You wanted to know at which biaxial strain in the (001) plane BaCaTi2O6 (P4/mmm) has a density of 5.058 g/cm³, to within 0.010 g/cm³. I ran rigid-ion Morse in LAMMPS 22 Jul 2025 at several settings to find out. The setup allows runs at -1.5, 0, +1.5 and +3 %, but not at any other setting.

Starting at +1.5 %, the calculation gave 4.984 g/cm³. With the current value too low, and given that stretching a crystal usually lowers its density, the sensible next step was 0 %. It produced 5.060 g/cm³. With that, the target of 5.058 g/cm³ is met within the tolerance, and the search is done.